This brief records a search among 10 crystals of space group Cm that contain sulfur for a shear modulus of 32 GPa (tolerance 1 GPa). Each candidate is calculated in turn with GPAW at the PBEsol level.

Earlier calculations provide the volume per atom for every candidate, as given in the following table.

| candidate | volume per atom (Å³) |
|---|---|
| Mg2TeS | 27.4 |
| Zn3Al3As2PS3 | 20.7 |
| Ge5Te4S | 24.7 |
| Ge3Te2S | 23.7 |
| LiGaSeS | 21.5 |
| Zn3Al3AsP2S3 | 20.3 |
| Ge4TeSeS2 | 21.7 |
| ZnBeTeS | 20.3 |
| Cu2HgSiTe3S | 25.0 |
| Rb2KNaS6 | 26.2 |

In earlier results for crystals of space group Cm that contain sulfur, the volume per atom and the shear modulus mostly move in opposite directions, so that a larger volume per atom tends to accompany a lower shear modulus. This informs the choice of candidate.

For the first candidate, Mg2TeS, the shear modulus comes out as 13 GPa.

The value lies below the target. Moving to a smaller volume per atom, the next choice is Ge3Te2S (volume per atom: 23.7 Å³), with the result 32 GPa.

This is the crystal that was sought, and the search ends here.